Identifying one of the crystals of three elements with a specified band gap

This entry records a search among 12 crystals of three elements for one with a band gap of 1.294 eV, to within 0.200 eV. Candidates are calculated one after another using GLLB-SC in GPAW. Prior to these calculations, all structures had been relaxed using PBEsol. For all candidates, the mean atomic mass is available in advance. The values are as follows.

```
candidate,mean atomic mass (u)
Cd2TeSe (R3m),108
SiGeO4 (C222_1),27
Zn2SO (Cm),45
Pb6Te5Se (P2/m),163
Zr4HfO10 (I4/m),47
Sc4Te3Se3 (C2),80
Cd7HgSe8 (Cm),101
TiGe2O6 (C222),32
Pb2P2O7 (P2_1/c),53
Ba2PCl (R-3m),85
Ru3OsAs8 (C2/m),91
Al2AsP (R3m),40
```

In earlier work on crystals of three elements, crystals with a higher mean atomic mass have mostly shown a smaller band gap. The next candidate is chosen with this in mind. The first calculation, for Ba2PCl, yielded 2.778 eV. Too high. Following the rule of thumb, Cd7HgSe8 was chosen next for its higher mean atomic mass of 101 u, and it gave 1.184 eV. The result matches the target of 1.294 eV, so this is the crystal that was looked for. The search took two runs.